This section describes a search among 10 crystals of four elements for a maximum zone-centre phonon frequency without LO shift of 787.50 cm⁻¹, within a tolerance of 20.00 cm⁻¹. Each candidate was calculated in turn with PBE+D3(BJ) as implemented in VASP. Before the search, the mean atomic mass of each candidate was already available. It is listed below.

| candidate | structure | mean atomic mass (u) |
|---|---|---|
| W2Mo2SeS7 | Pm | 72 |
| Al2GaBN4 | Cm | 24 |
| TaWSe3S | P3m1 | 106 |
| In2BrClO2 | Pmm2 | 63 |
| Ga4TeSe2S | P3m1 | 75 |
| ZrAg2WS4 | P3m1 | 77 |
| AuBiAsCl | R3m | 129 |
| InBPN | P3m1 | 43 |
| SnPbSbP | R3m | 120 |
| AlGaTeSe2 | R3m | 76 |

In earlier results for crystals of four elements, the mean atomic mass and the maximum zone-centre phonon frequency without LO shift mostly move in opposite directions, so that a higher mean atomic mass goes with a lower maximum zone-centre phonon frequency without LO shift. We use this to pick candidates.

Starting with SnPbSbP, we obtain a maximum zone-centre phonon frequency without LO shift of 348.26 cm⁻¹. This is below the target, so we turned to In2BrClO2, whose mean atomic mass of 63 u is lower. Its result is 604.26 cm⁻¹. The value lies below the target. A crystal with a lower mean atomic mass is therefore next: InBPN, whose mean atomic mass is 43 u. It gives 788.41 cm⁻¹. The search is complete: this is the crystal being looked for.